Which biaxial strain in the (0001) plane brings the volume per atom of MoSeS (P-6m2) to 18.414 Å³, give or take 0.030 Å³? The calculations below, done with PBE+D3(BJ) in GPAW 26.7.0, settle it. As for the grid, it covers -2.25, -1.5, -0.75 and 0 % and nothing in between, since no other settings could be run.

The first run, at −0.75 %, gives 18.188 Å³. Given that stretching a crystal usually gives it more volume and that the result is too low, 0 % is next. That run returned 18.411 Å³. So 0 % does it, giving 18.411 Å³, within range of 18.414 Å³, after two runs.